**Searching among crystals of space group I4/mmm for a chosen density**

Task: among 11 crystals of space group I4/mmm, locate one whose density lies within 0.10 g/cm³ of 8.66 g/cm³. Each candidate gets its own MEAM calculation in LAMMPS. The table below gives the mean atomic mass, known in advance, for each candidate.

```
candidate  mean atomic mass (u)
V8Pt                      66.96
CoNi3                     58.75
CrNi3                     57.02
Co2Ni                     58.85
Si                        28.09
FeCo8                     58.59
CoPt2                    149.70
FePd3                     93.78
Co5Ni4                    58.83
Fe2Co3                    57.70
Ni2Cu                     60.31
```

Earlier results for crystals of space group I4/mmm show that those with a higher mean atomic mass mostly have a higher density. This guides the choice of candidates. Co2Ni goes first, with a density of 8.87 g/cm³. We need a lower value and turn to CrNi3, with a lower mean atomic mass of 57.02 u. It returns 8.52 g/cm³. Too low. We pick FeCo8 with a higher mean atomic mass of 58.59 u and obtain 8.71 g/cm³. That matches 8.66 g/cm³, and the search ends with this crystal after three runs.